## Band gap of TeO3 (Pnma) as a function of share of Te replaced by Se

The share of Te replaced by Se at which the band gap of TeO3 (Pnma) equals 1.10 eV, to within 0.02 eV, is found by calculations in VASP with PBE. Admissible settings: 0, 25, 50, 75 and 100 %. No intermediate values can be computed.

The first run, at 75 %, gives 0.70 eV. This is too low. One run does not show which way to go, so a second run is made at 100 %. It gives 0.63 eV. Wrong direction. The next run, at 50 % on the other side, gives 0.84 eV. Since the last step fell short, 25 % is tried next. The result is 0.86 eV. The value moved toward the target but did not reach it. Going further, to 0 %, gives 1.11 eV. The tolerance is met, so no further run is needed. Interpolation between the runs gives about 1.0 % for exactly 1.10 eV.